For NiSe (NiAs type), the maximum zone-centre phonon frequency without LO shift is to be brought to 216.9 cm⁻¹, within 2.0 cm⁻¹, by choosing the pressure. Calculations with r2SCAN in VASP 6.6.1 at different settings settle the question. Here the available settings are 0, 2.5, 5 and 7.5 GPa, and results exist for no others.

A first calculation at 2.5 GPa yields 219.9 cm⁻¹. Since the result is too high and a single point gives no direction, a second run at 7.5 GPa is needed. It yields 245.6 cm⁻¹. The last step went the wrong way, so the next run is at 0 GPa, on the other side. It gives 211.9 cm⁻¹. No available setting meets the tolerance. The settings 0 GPa and 2.5 GPa are neighbours and their results bracket 216.9 cm⁻¹, but both miss it by too much. The best we can offer is 2.5 GPa, which gives 219.9 cm⁻¹, while linear interpolation between the two places the target at roughly 1.6 GPa.